Finding the strain along [11-20] under uniaxial stress that gives LuY2Ni3Sb3 (P3m1) a target density

The task is to find the strain along [11-20] under uniaxial stress that gives LuY2Ni3Sb3 (P3m1) a density of 7.845 g/cm³, to within 0.008 g/cm³. The runs use PBE in VASP 6.6.1. Calculations are available only at the following settings: -2, -1, 0, +1 and +2 %.

At 0 %, the result is 7.802 g/cm³. So far the result is too low. It is known that stretching a crystal usually lowers its density. The search therefore continues with −2 % and obtains 7.877 g/cm³.

Drawing a straight line through the last two results puts the target near −1.1 %. At the nearest setting, −1 %, the result is 7.840 g/cm³. With this value inside the tolerance, no further runs are needed.

For reference, the runs are repeated below in the sequence in which they were performed.

```
strain (%),density (g/cm³)
0,7.802
-2,7.877
-1,7.840
```